Tuning the shortest interatomic distance of WC (P-6m2) through the biaxial strain in the plane normal to [001]

We search for the biaxial strain in the plane normal to [001] that gives WC (P-6m2) a shortest interatomic distance of 2.167 Å within 0.002 Å. The shortest interatomic distance is calculated with LDA in the unnamed code. Only the settings -3, -2.5, -2, -1.5, -1, -0.5, 0, +0.5, +1, +1.5, +2 and +3 % are available for calculation.

The search starts at 0 %, which gives 2.179 Å. The search has so far given a value that is too high. We used the fact that stretching a crystal usually moves its atoms apart to choose the next setting. That setting is -3 %. The result is 2.153 Å. A linear estimate gives about -1.38 %. The nearest setting that can be used is -1.5 %. It gives 2.166 Å. The target is met at -1.5 %, with 2.166 Å. In total, three runs were made.